For Si3SnC4 (P3m1), the biaxial strain in the (0001) plane is varied until the mean nearest-neighbour distance is within 0.0010 Å of 1.9187 Å. All runs use LAK in VASP 6.6.1. The permitted settings are -3, -1.5, 0, +1.5 and +3 %. No other values can be requested.

A first calculation at 0 % gives 1.9118 Å. The current value is too low. Since stretching a crystal usually moves its atoms apart, the next setting is +1.5 %, which gives 1.9187 Å. That lies within the tolerance, so no further runs are made.